I wanted to find the share of S replaced by Se at which the formation energy of HgS (Pnma) reaches -0.197 eV/atom, within 0.003 eV/atom, using PET-OMat-S+D3(BJ) calculations in UPET. My runs are restricted to a fixed set of settings, namely 0, 25, 50, 75 and 100 %.

I began with a run at 25 %, which gave -0.175 eV/atom.

The value is above the target. To find the direction, I tried 0 %, which gave -0.195 eV/atom.

The result lies within the tolerance of the target, so no further runs are needed.